The aim is to find, among 13 crystals of space group P-6m2, a crystal whose minimum direct gap is 1.550 eV to within 0.090 eV. Each candidate is calculated in turn with LDA using CP2K. The candidates and their formation energies, as obtained in earlier calculations, are as follows:

| candidate | formation energy (eV/atom) |
|---|---|
| InSe | -0.50 |
| InTe | -0.32 |
| GaInS2 | -0.68 |
| Sc3GaN4 | -1.78 |
| KCdCClO3 | -1.66 |
| In3Br2Cl | -0.84 |
| Ca2IBr3 | -2.08 |
| CrMoSe4 | -0.58 |
| Ga2BrN | -0.38 |
| Tl3Br2Cl | -1.02 |
| CrMoS4 | -1.01 |
| GaInBi2O6 | -1.51 |
| ScAlIn2O6 | -2.67 |

The choice of candidates is guided by earlier results for crystals of space group P-6m2, in which a higher formation energy has mostly gone together with a smaller minimum direct gap.

Starting with GaInBi2O6, the calculation gives 1.722 eV. Being too high, this calls for a candidate with a formation energy that is higher. Tl3Br2Cl, at -1.02 eV/atom, gives 1.542 eV. This is the one we were after, which ends the search after two runs.